# Search for a target surface energy among films with (110) faces

The question is which of 10 films with (110) faces has a surface energy of 2.1 J/m², within 0.1 J/m². The surface energy is calculated for one candidate at a time with LDA in VASP 6.6.1. Values of the mean nearest-neighbour distance from earlier calculations are available for all candidates and are collected below.

| candidate | crystal structure | film | mean nearest-neighbour distance (Å) |
|---|---|---|---|
| FeCo(110) | CsCl type | 15.6 Å | 2.369 |
| Fe3NiB2(110) | Fmm2 | 7.0 Å | 2.012 |
| Sb4Te5Se(110) | C2/m | 10.7 Å | 2.883 |
| Cu(110) | fcc | 6.2 Å | 2.413 |
| BeSe(110) | zinc blende | 7.2 Å | 2.154 |
| CsCl(110) | CsCl type | 11.2 Å | 3.403 |
| TaC(110) | zinc blende | 6.7 Å | 2.013 |
| Co2NiSi6(110) | Immm | 12.2 Å | 2.272 |
| MgAg(110) | CsCl type | 4.6 Å | 2.773 |
| ZnSe(110) | zinc blende | 9.8 Å | 2.379 |

For films with (110) faces, the surface energy is mostly lower where the mean nearest-neighbour distance is larger, according to earlier results. This relation informs the selection.

The first candidate is MgAg(110), with a calculated surface energy of 1.0 J/m².

To bring the result up, a candidate with a smaller mean nearest-neighbour distance is needed. The next calculation is for FeCo(110), with a mean nearest-neighbour distance of 2.369 Å, and gives 2.8 J/m².

Joining the last two results by a straight line places the target near a mean nearest-neighbour distance of 2.526 Å. Among the candidates left, Cu(110) (2.413 Å) is the closest, and its calculation yields 2.1 J/m².

The result matches the target of 2.1 J/m² within the tolerance, so this crystal is the one sought, found after three runs.